We are given 9 crystals that contain antimony and wish to find one whose density of states near the Fermi level lies within 0.020 states/eV per atom of 0.142 states/eV per atom. The density of states near the Fermi level is computed for a single candidate at a time, with LDA in SIESTA. It should be borne in mind that the atomic positions and cell shapes come from a prior relaxation with PBEsol.

We start from the following table, which gives the known mean atomic mass of each candidate.

| candidate | structure | mean atomic mass (u) |
|---|---|---|
| Al2B3SbN4 | Cm | 26.4 |
| Cr3NiSb4 | P-3m1 | 87.7 |
| Al2Ga2SbN3 | Pm | 44.6 |
| GaSbP6 | R3m | 47.2 |
| AlB3Sb2N2 | P3m1 | 41.4 |
| Ga2SbAs | R3m | 84.0 |
| GaIn2SbN4 | P3m1 | 59.6 |
| BaCrSb2 | I4/mmm | 108.2 |
| GaSbPN | P3m1 | 59.1 |

Earlier results for crystals that contain antimony show that those with a higher mean atomic mass mostly have a higher density of states near the Fermi level. We use this to guide the choice.

1. We begin with Cr3NiSb4, and its density of states near the Fermi level is found to be 0.757 states/eV per atom.
2. To bring the value down, we move to Al2B3SbN4, whose mean atomic mass of 26.4 u is lower. Its result is 0.140 states/eV per atom.

With this result we have found the crystal sought, and the search ends.